## Data for crystals that contain chromium: locating a given mean nearest-neighbour distance

Which of 13 crystals that contain chromium has a mean nearest-neighbour distance of 1.8101 Å, within 0.0300 Å? To answer this, the mean nearest-neighbour distance is calculated for one candidate at a time with PBEsol in VASP.

The mean atomic mass of each candidate is already known and is listed below.

```
candidate	structure	mean atomic mass (u)
CrAgTe2	P-3m1	103.8
Ta2CrWN4	Pmm2	81.7
PrCrO3	cubic perovskite	48.2
Cr3NiSb4	P-3m1	87.7
ZrTi2CrC4	C2/m	35.9
Cr3Si	Pm-3n	46.0
Ba2MgCrO6	P4/mmm	44.7
Cr2MoO9	P-3m1	28.7
Cr2CdSiO6	P-3m1	34.0
KCrCl3	cubic perovskite	39.5
CrMoN2	P4/mmm	44.0
CrWO6	Imma	41.5
Zn2CrAu	P4/mmm	94.9
```

Earlier results for crystals that contain chromium show that those with a higher mean atomic mass mostly have a larger mean nearest-neighbour distance. This trend, which holds for crystals that contain chromium, guides the choice of candidates.

1. Beginning with KCrCl3, the result is 2.6380 Å.
2. The value is too high. A crystal with a lower mean atomic mass is taken next, Cr2MoO9 (28.7 u), and gives 1.8019 Å.

This is the crystal sought, as its value is close enough to 1.8101 Å.